The pressure is sought at which La2O3 (P-3m1) has a volume per atom of 14.882 Å³, with a tolerance of 0.050 Å³. Calculations with PBEsol in VASP decide the question. Calculations are available only at the following settings: 0, 2.5, 5, 7.5 and 10 GPa.

At 0 GPa the calculation yields 15.939 Å³. The setting 5 GPa is chosen next, since the value so far is too high and pressure lowers the volume per atom. The calculation at 5 GPa gives 15.319 Å³. A straight line through the last two runs reaches the target at about 8.5 GPa. The nearest available setting is 7.5 GPa, which gives 15.045 Å³. Assuming a straight line through the last two results, the target lies near 9.0 GPa. The run is made at the closest available setting, 10 GPa, and gives 14.790 Å³. No available setting meets the tolerance. The target 14.882 Å³ lies between the results for 7.5 GPa and 10 GPa, which are neighbouring settings, but neither result is close enough. The closer of the two is 10 GPa, with 14.790 Å³. Linear interpolation between the two results reaches the target at about 9.1 GPa.

All runs described above are listed below in the order in which they were made.

| pressure (GPa) | volume per atom (Å³) |
|---|---|
| 0 | 15.939 |
| 5 | 15.319 |
| 7.5 | 15.045 |
| 10 | 14.790 |